Using VASP 6.6.1 with PBE, we search for the share of Al replaced by Ga at which Al2O3 (C2/m) has a band gap of 3.512 eV, to within 0.100 eV. Runs can be done at 0, 25, 50, 75 and 100 %, but not at any setting in between or beyond.

The first run, at 100 %, gives 1.962 eV. Starting at one end of the range gave a value below what we want. From here the search can only go one way, so we try 75 %. The result is 2.418 eV. From a straight line through the two latest results, the target should be reached at about 15 %. Running at 25 %, the nearest option, gives 3.540 eV. That meets the target of 3.512 eV. The search is complete after three runs.